For ZnS (wurtzite), the biaxial strain in the (0001) plane is changed until the maximum zone-centre phonon frequency without LO shift is 337.2 cm⁻¹, within 0.4 cm⁻¹. All runs are done with PBE in SIESTA. Only the values -2, -1, 0, +1 and +2 % can be sampled in the calculations.

A first run at 0 % yields 338.5 cm⁻¹. The result is above the target. A single run cannot show the direction, so the next run is at +2 %. It gives 336.4 cm⁻¹. From a straight line through the last two points, the target lies at about +1.2 %. The run at +1 % gives 337.3 cm⁻¹. This is within the tolerance of the target. The search ends here.